Tuning the maximum zone-centre phonon frequency without LO shift of GaN (wurtzite) through the biaxial strain in the (10-10) plane

The question was at which biaxial strain in the (10-10) plane the maximum zone-centre phonon frequency without LO shift of GaN (wurtzite) reached 681.6 cm⁻¹, within 3.0 cm⁻¹. We answered it with PET-MAD-S 1.6 calculations in UPET 0.3.1. Runs were possible only at 0, +1, +2 and +3 %.

The search began at +1 %, which gave 664.5 cm⁻¹. The result fell short. We needed a second point, so we ran at +2 %. The value was 647.4 cm⁻¹. A straight line through the last two runs reached the target at about 0.0 %. The nearest available setting was 0 %. It gave 682.7 cm⁻¹. That fell within the tolerance. No further run was needed.